Target: a minimum direct gap of 1.734 eV for NbCu3Se4 (P-43m), within 0.020 eV. Setting varied: biaxial strain in the (001) plane. Method: MS2 in GPAW 26.7.0. The data set covers -4.5, -3, -1.5 and 0 % and no other settings.

Run 1 is at −4.5 %. The result is 1.607 eV.

At the end setting of the first run, the value was too low. So the search can only move one way. −3 % comes next, with a result of 1.724 eV.

That is within the tolerance. In total the search took two runs.